Problem: find one of 12 crystals of space group P3m1 that contain nitrogen with a minimum direct gap of 2.337 eV, allowing 0.100 eV. Calculations use PBE0@PBE in GPAW, one candidate at a time. These calculations start from structures relaxed with PBE.

For all candidates, the mean atomic mass is available beforehand:

| candidate | mean atomic mass (u) |
|---|---|
| AlGaB2N4 | 22 |
| Al2Ga3InN6 | 38 |
| Al2GaInN4 | 37 |
| Y2GaN3 | 48 |
| GaInN2 | 53 |
| MgSiN2 | 20 |
| ZnSiN2 | 30 |
| YGaN2 | 47 |
| Al3Ga2BN6 | 26 |
| YAl2InN4 | 39 |
| AlGa2N3 | 35 |
| GaBPN | 31 |

The choice is guided by a trend seen in earlier results for crystals of space group P3m1 that contain nitrogen: a higher mean atomic mass mostly comes with a smaller minimum direct gap. The first run concerns Al2GaInN4 and gives 2.971 eV. The result exceeds the target. We therefore choose YAl2InN4, whose mean atomic mass is higher (39 u), and obtain 3.125 eV. The rule of thumb fails for YAl2InN4: its result is further from the target. The mean atomic mass does not account for everything, so the search goes on. We are above the target. Next is YGaN2, with a higher mean atomic mass of 47 u. Its result is 2.762 eV. The value exceeds the target, so the choice moves to a higher mean atomic mass. GaInN2 (53 u) gives 1.653 eV. Drawing a straight line through the last two points gives a target mean atomic mass of about 49 u. The candidate closest to this is Y2GaN3, with 48 u. It yields 2.407 eV. The search therefore ends with this crystal.